Goal: a band gap of 2.817 eV, with a tolerance of 0.100 eV. Candidates: 12 crystals of space group I-4. Method: HSE06@PBE in GPAW, one crystal per run. Before these calculations, all structures had been relaxed with PBEsol.

The mean atomic mass is already known for every candidate:

```
candidate   mean atomic mass (u)
SbPS4                       46.8
MgAg2SiO4                   41.5
Ga2HgS4                     66.9
LiGePO4                     24.9
ZnGa2Te4                   102.2
BNO4                        14.8
TlAsO4                      57.2
MgZrHfPbO6                  59.7
Al4Sb2AsP                   57.2
Al2HgS4                     54.7
Mg2SiGeN4                   25.7
In2HgS4                     79.8
```

For crystals of space group I-4, a higher mean atomic mass has mostly come with a smaller band gap in earlier results, and the choice uses this.

To begin, ZnGa2Te4 was calculated. It gives 1.575 eV. Too low. A crystal with a lower mean atomic mass comes next: In2HgS4, at 79.8 u. It gives 1.999 eV. A straight line through the last two results puts the target at a mean atomic mass of about 36.6 u. Closest among those left is MgAg2SiO4 (41.5 u), which gives 2.252 eV. Below target, so Mg2SiGeN4 is chosen for its lower mean atomic mass of 25.7 u. It yields 4.814 eV. The search ends without a match. Judging by the results so far and the rule behind the search, the wanted crystal should have a mean atomic mass between 25.7 u and 41.5 u. None of the untried candidates falls in that range. The closest result was that of MgAg2SiO4, at 2.252 eV.